A crystal with a set refractive index among crystals of space group Pm-3m

Goal: find among 8 crystals of space group Pm-3m one with a refractive index of 1.81 within 0.03. Candidates are calculated one after another using PBEsol in Quantum ESPRESSO 7.5.

For each candidate, the band gap is already known from earlier calculations. The values are:

| candidate | band gap (eV) |
|---|---|
| CsNa3I4 | 2.91 |
| Rb4Br3F | 3.99 |
| Ba4Se3S | 1.86 |
| SrCa3Se4 | 1.91 |
| K4HF3 | 4.11 |
| Cs3KF4 | 5.19 |
| Na3BrO | 1.93 |
| Ca4TeS3 | 1.85 |

Among crystals of space group Pm-3m, a larger band gap mostly goes with a lower refractive index. This is known from earlier results. The search uses it to pick candidates. The first candidate is Ca4TeS3. Its refractive index comes out as 2.39. The value is too high, so the search moves to a larger band gap. Rb4Br3F has 3.99 eV, and its result is 1.56. The value is too low, so the search moves to a smaller band gap. Na3BrO has 1.93 eV, and its result is 1.81. This is the crystal the search was for. The search ends.